The question for ZnGeO3 (R3c) is which strain along [11-20] under uniaxial stress puts its minimum direct gap at 2.349 eV, allowing 0.006 eV either way. We find out with r2SCAN calculations in the unnamed code. The settings available for the runs were -2, -1, 0, +1 and +2 %, and no others.

The first run, at −2 %, gives 2.475 eV. Our first run used the outermost setting there is, and the value it gave is too high. That leaves just one side to explore, so we move on to −1 %, which yields 2.468 eV. We are closer, but not there yet, so we continue in the same direction to +1 %, which gives 2.404 eV. Going by a straight line through the last two runs, the target lies at about +2.7 %. So the next run is at +2 %, the nearest possible setting, which gives 2.347 eV. That is close enough to the target of 2.349 eV, and the search stops after four runs.

For reference, every run from this section is collected in the following table, in the order it was carried out.

```
strain (%),minimum direct gap (eV)
-2,2.475
-1,2.468
1,2.404
2,2.347
```